The question is which of 13 crystals of four elements has a minimum direct gap of 1.3 eV, within 0.1 eV. It is answered by calculating the minimum direct gap of the candidates one by one, with PBE in the unnamed plane-wave code.

For each candidate, the mean nearest-neighbour distance has been calculated before. The values are as follows.

```
candidate            mean nearest-neighbour distance (Å)
ZnAlInO4 (R3m)                                    1.9674
Mg2TaAlO6 (Fm-3m)                                 2.0358
Ca2ZnCdO4 (Cm)                                    2.1201
SrLi2Ta2O7 (I4/mmm)                               2.0490
Na3LiFe4O8 (P1)                                   1.9519
Sr4HgSnS6 (P-3m1)                                 2.9617
CaHfAl2O6 (P4/mmm)                                1.9812
Na2Ta2S3O3 (R3)                                   2.2052
ZrTiPb2O6 (Fm-3m)                                 2.1686
GaInHgTe4 (I-4)                                   2.7300
Sn4PbTe4Se (I4mm)                                 3.0405
Sr3HfTi2O9 (P4/mmm)                               2.1408
ZrGe3Sn2O9 (P-3m1)                                2.0930
```

From earlier results it is known that, for crystals of four elements, the minimum direct gap is mostly smaller when the mean nearest-neighbour distance is larger. This rule, which is limited to crystals of four elements, is followed here. To begin with, the minimum direct gap of Mg2TaAlO6 is calculated. It is 1.6 eV. The result lies above the target. For this reason ZrTiPb2O6 is taken next, as its mean nearest-neighbour distance is larger (2.1686 Å). A value of 2.5 eV is obtained. With ZrTiPb2O6, the search has moved away from the target, contrary to the rule of thumb. Mean nearest-neighbour distance is thus only a rough guide, and further candidates are tried. A larger mean nearest-neighbour distance should bring the value down, so GaInHgTe4 is chosen, with 2.7300 Å. Its result is 0.6 eV. This result is too low, so a crystal with a smaller mean nearest-neighbour distance is chosen next: Na2Ta2S3O3, whose mean nearest-neighbour distance is 2.2052 Å. It gives 1.3 eV. Since the result is close enough to the target, 1.3 eV, this crystal is taken as the answer.